At what strain along [1-100] under uniaxial stress does the band gap of TiSiC2 (P3m1) reach 1.21 eV, to within 0.01 eV? We answer this with calculations using r2SCAN in VASP. Only the settings 0, +1.5, +3 and +4.5 % are open to calculation, so the search proceeds over this list alone.

The first run, at 0 %, gives 1.37 eV. With the first setting taken from one end of the range, the value it gives is too high, and so the search can only continue in one direction. Moving on to +1.5 %, we obtain 1.31 eV.

A linear estimate from the last two points puts the target at roughly +4.0 %, so the next run is at +4.5 %, the nearest setting we can use. It yields 1.21 eV. The result lies within the tolerance, and the search for 1.21 eV is complete after three runs.